### Which of the crystals that contain gallium has the wanted longitudinal speed of sound

We are looking for a crystal among 10 crystals that contain gallium whose longitudinal speed of sound is 5.4 km/s, give or take 0.2 km/s. Each candidate is calculated separately with MACE-MPA-0 in MACE. The table below lists the mean atomic mass of each candidate, which is already known.

| candidate | mean atomic mass (u) |
|---|---|
| Ba3GaO5 (I4/mcm) | 62 |
| AlGaAg2S4 (I-4) | 55 |
| GaIn4Sb5 (Imm2) | 114 |
| AlGaB2N4 (P-42m) | 22 |
| GaIn5As4N2 (P1) | 81 |
| ScHfAlGa (Imma) | 80 |
| LiGaSe2 (I-42d) | 59 |
| Ga5In3N8 (Pm) | 50 |
| ScGaN2 (P4/mmm) | 36 |
| LuGa2InO6 (Cm) | 53 |

Among crystals that contain gallium, a higher mean atomic mass mostly goes with a lower longitudinal speed of sound, according to earlier results. That helps us decide which candidate to try. The first candidate is ScGaN2, and its longitudinal speed of sound comes out as 7.9 km/s. The value is above the target, so we go to a higher mean atomic mass. Ba3GaO5, with 62 u, gives 4.0 km/s. A linear estimate from the last two results points to a mean atomic mass of roughly 53 u. The closest candidate left is LuGa2InO6, at 53 u, which gives 5.3 km/s. Its value is close enough to 5.4 km/s, which makes it the crystal we wanted. The search took three runs.